**Candidates for a target maximum zone-centre phonon frequency without LO shift among crystals that contain yttrium**

Question: which of 12 crystals that contain yttrium has a maximum zone-centre phonon frequency without LO shift of 530.9 cm⁻¹, within 5.0 cm⁻¹? The maximum zone-centre phonon frequency without LO shift is calculated with r2SCAN+D3(BJ) in the unnamed code, one candidate at a time.

The bulk modulus of each candidate, known from earlier calculations, is listed below.

```
candidate  structure  bulk modulus (GPa)
YSc2AlN4      I4/mmm              207.55
YSc2InN4      I4/mmm              195.77
YSc2InN4        P2/m              196.18
YTlO3            R32              142.96
YScGaN3         P3m1              201.72
YI             P-3m1               24.38
YSc2GaN4      I4/mmm              201.05
YScInN3         P3m1              191.07
YScAlN3         P3m1              209.81
YInO3            R32              164.01
Y2O3           P-3m1              154.53
YBiS2O        P4/nmm               72.33
```

In earlier results for crystals that contain yttrium, bulk modulus and maximum zone-centre phonon frequency without LO shift mostly rise together, with a higher bulk modulus corresponding to a higher maximum zone-centre phonon frequency without LO shift. Candidates are chosen accordingly.

Starting with YSc2InN4 (P2/m) gives 635.9 cm⁻¹. Since the result exceeds the target, the search turns to YTlO3, whose bulk modulus is lower, at 142.96 GPa. Its result is 563.5 cm⁻¹. This is too high, so a crystal with a lower bulk modulus is next: YBiS2O, with a bulk modulus of 72.33 GPa. It gives 531.7 cm⁻¹. With a deviation from 530.9 cm⁻¹ inside the tolerance, this crystal is the one sought.